The target here is a lattice parameter b of 4.408 Å for Cd4Te2SeS (Pm), accepted within 0.003 Å. Runs at different values of the pressure are calculated with PET-MAD-S 1.6 in UPET 0.3.1 until one meets it. Calculations are possible at 0, 0.5, 1 and 2 GPa. Settings in between these values are not covered.

The search starts at 0.5 GPa, where the result is 4.416 Å.

A result that is too high can be corrected with a known relation, namely that pressure usually shortens the lattice parameters. Following it, the search continues at 2 GPa, which gives 4.368 Å.

The target falls between the results for 0.5 GPa and 2 GPa, so a setting between them is chosen next: 1 GPa, which gives 4.399 Å.

No available setting meets the tolerance. The neighbouring settings 0.5 GPa and 1 GPa give results on either side of 4.408 Å, and of the two, 0.5 GPa comes closest with 4.416 Å. Interpolating linearly between them places the target near 0.74 GPa.

The runs discussed so far appear below, listed in the order in which they were made.

```
pressure (GPa)	b (Å)
0.5	4.416
2	4.368
1	4.399
```